Using MACE 0.3.16 with MACE-MPA-0, runs at several values of the biaxial strain in the (001) plane are made until the density of Y3Si6N11 (P4bm) is within 0.006 g/cm³ of 4.024 g/cm³. Runs are available only at the following settings: -1, -0.5, 0, +0.5 and +1 %.

The search starts at −0.5 %, which gives 4.086 g/cm³. Going to +0.5 % is the natural next step, because the value is too high and stretching a crystal usually lowers its density. The run at +0.5 % gives 4.022 g/cm³. That is within the tolerance of the target, so the search ends after two runs in total. To hit 4.024 g/cm³ exactly, interpolation between the runs gives a setting of about +0.469 %.